Goal: among 11 crystals of space group F-43m, find one with a bulk modulus of 98.53 GPa within 2.00 GPa. Each candidate is calculated in turn with PBEsol using CP2K.

The formation energy of each candidate is known from earlier calculations, as listed below.

| candidate | formation energy (eV/atom) |
|---|---|
| Li2GaPt | -0.63 |
| Li2HgSn | -0.35 |
| CaY4CdSe8 | -1.67 |
| Li2CdPt | -0.40 |
| LiCdPtSn | -0.42 |
| LiCdPdSn | -0.39 |
| TiSiO4 | -2.89 |
| KBaNbPbO6 | -2.16 |
| LiCdAuSn | -0.25 |
| SnSiO4 | -1.85 |
| LaScAl4 | -0.44 |

Among crystals of space group F-43m, earlier results show that a higher formation energy mostly goes with a lower bulk modulus, and the choice follows this.

First up: TiSiO4, with a bulk modulus of 114.33 GPa. With the value too high, SnSiO4 is tried next for its higher formation energy of -1.85 eV/atom. Result: 97.72 GPa. The search ends here, after two runs: this crystal meets the target, 98.53 GPa.